Density of states near the Fermi level across crystals that contain zirconium and choice of a crystal with the wanted value

Among 9 crystals that contain zirconium, one with a density of states near the Fermi level of 0.520 states/eV per atom to within 0.020 states/eV per atom was sought. Candidates were calculated one at a time with vdW-DF3-opt1 in Quantum ESPRESSO. For reference, the table below lists the volume per atom of all candidates, taken from earlier calculations.

| candidate | volume per atom (Å³) |
|---|---|
| ZrCuGe2 (P4/nmm) | 16.182 |
| ZrPtGe2 (P4/nmm) | 17.106 |
| ZrAlNi2 (P6_3/mmc) | 14.298 |
| ZrNiGe2 (P4/nmm) | 15.878 |
| Zr2Nb4C3 (P-3m1) | 14.707 |
| ZrCoGe2 (P4/nmm) | 15.708 |
| ZrNi2Sn (P6_3/mmc) | 15.544 |
| Zr2TaGe6 (C222) | 17.104 |
| ZrCuN2 (P3m1) | 11.794 |

Since, for crystals that contain zirconium, a larger volume per atom has mostly been found together with a lower density of states near the Fermi level, this trend served as a guide for the choice. Calculation starts with Zr2Nb4C3, which gives 0.819 states/eV per atom. The value lies above the target. The search therefore moves to ZrPtGe2, whose volume per atom of 17.106 Å³ is larger, and obtains 0.502 states/eV per atom. This matches 0.520 states/eV per atom within the tolerance, and the search ends with this crystal.